## A target effective electron mass among crystals of space group Cm

Which of these 11 crystals of space group Cm reaches an effective electron mass of 0.202 mₑ, within 0.010 mₑ? We find out by running LAK in VASP on one candidate after another. The structures used here had already been relaxed with r2SCAN. We start from known values. Earlier calculations give the following band gaps:

| candidate | band gap (eV) |
|---|---|
| Na2Mg2SbP | 1.13 |
| GaAlN2 | 3.91 |
| Al2InBAs4 | 0.47 |
| Al2InBP4 | 1.03 |
| AlGaIn2Sb4 | 0.46 |
| La4SeS3O4 | 1.84 |
| CdHg3Pb2Te4Se2 | 0.92 |
| Cd4TeSeS2 | 1.10 |
| Al2InBN4 | 2.85 |
| MgZnSiO4 | 3.22 |
| K2Na2H4SeS3 | 3.61 |

For crystals of space group Cm, earlier results suggest a simple rule: a larger band gap mostly means a larger effective electron mass. We follow it here. The first candidate is MgZnSiO4, and its effective electron mass comes out as 0.402 mₑ. Too high, so we move to a smaller band gap and try La4SeS3O4 (1.84 eV), which gives 0.605 mₑ. For La4SeS3O4, the value went the wrong way despite the rule of thumb. Clearly the band gap does not decide everything, and the search continues. Since the result is above the target, we pick AlGaIn2Sb4, with a smaller band gap of 0.46 eV. Result: 0.050 mₑ. Drawing a straight line through the two latest results, we expect the target near a band gap of 0.84 eV. We take CdHg3Pb2Te4Se2 (0.92 eV) and get 0.251 mₑ. That is too high, so next we take a crystal with a smaller band gap: Al2InBAs4, whose band gap is 0.47 eV. It gives 0.211 mₑ. This is the crystal we were looking for, found after five runs.